Which of 14 films that contain germanium has an ionisation energy of 6.107 eV, within 0.090 eV? To answer this, the candidates are calculated one at a time with PBEsol in GPAW.

For each candidate, the mean nearest-neighbour distance is already known from earlier calculations. The following table gives these values.

| candidate | crystal structure | film | mean nearest-neighbour distance (Å) |
|---|---|---|---|
| GeSnTeS(11-20) | R3m | 6.2 Å | 2.565 |
| GeS(11-20) | R3m | 22.6 Å | 2.472 |
| SiGeO4(100) | Pmn2_1 | 8.4 Å | 1.762 |
| ZnGeN2(010) | Pna2_1 | 9.6 Å | 1.872 |
| Ge2SnTe3(010) | Cm | 8.5 Å | 2.798 |
| Si2GeC(100) | Pmn2_1 | 6.8 Å | 1.981 |
| GeO2(001) | rutile | 7.2 Å | 1.841 |
| Ge2TeS(010) | Cm | 8.0 Å | 2.533 |
| Ge2SeS(010) | Cm | 3.8 Å | 2.476 |
| Ge2SnSe2S(11-20) | P3m1 | 5.9 Å | 2.480 |
| BeGeAs2(11-20) | P3m1 | 3.8 Å | 2.229 |
| Al2Ge2O7(001) | C2/c | 4.6 Å | 1.715 |
| Ge4SnTe5(010) | Cm | 8.4 Å | 2.797 |
| GeSnSeS(110) | Pmc2_1 | 8.8 Å | 2.486 |

Earlier results for films that contain germanium show that those with a larger mean nearest-neighbour distance mostly have a lower ionisation energy. This guides the choice.

Ge2TeS(010) is the first candidate. Its ionisation energy is 4.840 eV. This is too low. So the next candidate should have a smaller mean nearest-neighbour distance. It is Si2GeC(100), with a mean nearest-neighbour distance of 1.981 Å. It gives 4.889 eV. This falls short of the target. The next crystal, SiGeO4(100), has a smaller mean nearest-neighbour distance of 1.762 Å. Its result is 6.890 eV. On a straight line through the last two points, the target lies at a mean nearest-neighbour distance of about 1.848 Å. GeO2(001), with 1.841 Å, is nearest among those left. Its result is 7.000 eV. This is further from the target than before, although the rule of thumb said otherwise. The case of GeO2(001) shows that the mean nearest-neighbour distance is not all that counts. The search goes on. Since the value is too high, ZnGeN2(010) is taken next for its larger mean nearest-neighbour distance of 1.872 Å. The result is 6.048 eV. The value is close enough to 6.107 eV. This crystal is therefore the answer.